**Matching a target minimum direct gap within a set of crystals of space group I-42d**

Among 14 crystals of space group I-42d, one with a minimum direct gap of 0.450 eV ± 0.100 eV is sought. Each candidate is calculated in turn, using PBE in GPAW.

The table below lists the mean nearest-neighbour distance of every candidate, taken from earlier calculations.

```json
[
  {"candidate": "AlAgTe2", "mean nearest-neighbour distance (Å)": 2.6963},
  {"candidate": "CdSiAs2", "mean nearest-neighbour distance (Å)": 2.4652},
  {"candidate": "AlAgS2", "mean nearest-neighbour distance (Å)": 2.3544},
  {"candidate": "KInSe2", "mean nearest-neighbour distance (Å)": 2.7874},
  {"candidate": "La2CdTe4", "mean nearest-neighbour distance (Å)": 3.0520},
  {"candidate": "ScCuS2", "mean nearest-neighbour distance (Å)": 2.3739},
  {"candidate": "HfSi2N4", "mean nearest-neighbour distance (Å)": 1.8015},
  {"candidate": "MnCdTe2", "mean nearest-neighbour distance (Å)": 2.7669},
  {"candidate": "MgSnP2", "mean nearest-neighbour distance (Å)": 2.5453},
  {"candidate": "LiInS2", "mean nearest-neighbour distance (Å)": 2.4681},
  {"candidate": "AlCuS2", "mean nearest-neighbour distance (Å)": 2.2949},
  {"candidate": "ZnCl2", "mean nearest-neighbour distance (Å)": 2.2980},
  {"candidate": "GaAlP2", "mean nearest-neighbour distance (Å)": 2.3886},
  {"candidate": "AlAgSe2", "mean nearest-neighbour distance (Å)": 2.4886}
]
```

The choice relies on earlier results for crystals of space group I-42d: where the mean nearest-neighbour distance is larger, the minimum direct gap is mostly smaller.

The search begins with HfSi2N4, which gives 3.261 eV. A candidate with a larger mean nearest-neighbour distance should bring the value down. The next one is AlAgTe2, whose mean nearest-neighbour distance is 2.6963 Å, and it gives 1.039 eV. A straight line through the last two results puts the target at a mean nearest-neighbour distance of about 2.9335 Å. Nearest among those left: La2CdTe4 (3.0520 Å), giving 0.528 eV. This crystal is the one sought. Search complete.